We searched 10 crystals of four elements for a crystal whose effective hole mass equals 2.7 mₑ to within 0.1 mₑ, calculating one candidate at a time with PBEsol+D3 in SIESTA. All crystal structures had been relaxed with r2SCAN before these calculations. Previously calculated values of the minimum direct gap for the candidates are summarised below.

| candidate | minimum direct gap (eV) |
|---|---|
| Hg2Ge2N3Cl3 (R3) | 0.379 |
| AlGaAg2Te4 (I-4) | 0.753 |
| RbSn2N3O12 (R-3) | 2.544 |
| Zn3CdHgSe5 (Imm2) | 0.561 |
| InSiCN (P3m1) | 1.627 |
| Zn3Hg2SeS4 (R3m) | 0.431 |
| Cd6TeSe3S2 (Pm) | 0.385 |
| AlGaAg2S4 (I-4) | 1.644 |
| Al2Ga3InN6 (R3) | 2.053 |
| RbSn2Sb3O12 (R-3) | 1.877 |

The choice was guided by earlier results for crystals of four elements, in which a larger minimum direct gap mostly went with a larger effective hole mass.

1. A first calculation for Cd6TeSe3S2 yielded an effective hole mass of 0.2 mₑ.
2. The value was below the target. A crystal with a larger minimum direct gap, InSiCN at 1.627 eV, was calculated next and yielded 0.5 mₑ.
3. As the last result was too low, the search moved to a larger minimum direct gap and took Al2Ga3InN6 (2.053 eV), giving 0.5 mₑ.
4. Since the value fell short of the target, the next candidate had a larger minimum direct gap. This was RbSn2N3O12 (2.544 eV), which gave 2.7 mₑ.

This crystal met the requirement, and the search ended after four runs.